For 10 crystals of two elements, the aim is to find one with a density of 6.1 g/cm³ (tolerance 0.3 g/cm³). The density was obtained one candidate at a time, using r2SCAN+SOC in the unnamed plane-wave code. The following table lists the mean atomic mass of the candidates, which is known beforehand.

| candidate | mean atomic mass (u) |
|---|---|
| InAg5 (R32) | 109.0 |
| V7Pt (Im-3m) | 69.0 |
| Cd2Cu (antifluorite) | 96.1 |
| W3Si4 (I4/mmm) | 94.8 |
| PbTe (rock salt) | 167.4 |
| Ti3C2 (P-3m1) | 33.5 |
| TaN (rock salt) | 97.5 |
| CdS (rock salt) | 72.2 |
| AlN (wurtzite) | 20.5 |
| HfV2 (cubic Laves) | 93.5 |

For crystals of two elements, earlier results show that a higher mean atomic mass mostly goes with a higher density. This was used to guide the choice.

Cd2Cu was calculated first and gives 8.0 g/cm³.

This is too high, so a crystal with a lower mean atomic mass is taken next: CdS, with a mean atomic mass of 72.2 u. It gives 5.9 g/cm³.

This is therefore the crystal that was being looked for, with the target of 6.1 g/cm³ met within tolerance.